The aim is to find, among 9 crystals that contain palladium, one with a maximum atomic spin moment of 3.261 μB, give or take 0.060 μB. Candidates are calculated one by one with PBE in VASP. Here is the mean nearest-neighbour distance for each candidate, taken from earlier calculations.

```
candidate,structure,mean nearest-neighbour distance (Å)
Co2Ni4Pd,R-3m,2.4819
CoPd,C2/m,2.5376
Ni3Pd2,I4/mmm,2.5284
Mn2FePd9,P4/mmm,2.7491
Fe2Co3Pd,P3m1,2.4856
Fe3Pd2,P4/mmm,2.6178
FePd3,I4/mmm,2.7439
CoNi3Pd2,Amm2,2.5072
CoNi2Pd,I4/mmm,2.5767
```

The choice is guided by a trend seen earlier for crystals that contain palladium: those with a larger mean nearest-neighbour distance tend to have a larger maximum atomic spin moment.

We start with CoNi2Pd. Its maximum atomic spin moment comes out at 1.868 μB. Since the value falls short, we turn to Mn2FePd9, with a larger mean nearest-neighbour distance of 2.7491 Å. The result is 3.911 μB. Too high, so the next pick has a smaller mean nearest-neighbour distance. That is Fe3Pd2, at 2.6178 Å, and it comes out at 2.989 μB. The result is below the target. Moving to a larger mean nearest-neighbour distance, we try FePd3 (2.7439 Å), which gives 3.257 μB. That is a match, which ends the search after four runs.